# Setting the uniaxial stress of TaV3O8 (Amm2) by variation of strain along [010] under uniaxial stress

The aim is to find the strain along [010] under uniaxial stress that brings the uniaxial stress of TaV3O8 (Amm2) to −1.51 GPa, within a tolerance of 0.10 GPa. The calculations are carried out with PBEsol in VASP 6.6.1. No settings other than -1, -0.5, +0.5 and +1 % could be computed in this series.

The first run, at +1 %, gave 1.46 GPa. Given that more stretching needs more tensile stress, a value that is too high indicates on which side the next setting should lie. Accordingly, −0.5 % was chosen and gave −0.75 GPa. According to a linear estimate based on the last two runs, the target lies at about −1.02 %. The nearest possible setting is −1 %, and it gave −1.49 GPa. The target is thus met within the tolerance, and the search concludes.

A complete record of the runs, arranged in the order in which they were performed, is given below.

| strain (%) | uniaxial stress (GPa) |
|---|---|
| 1 | 1.46 |
| −0.5 | −0.75 |
| −1 | −1.49 |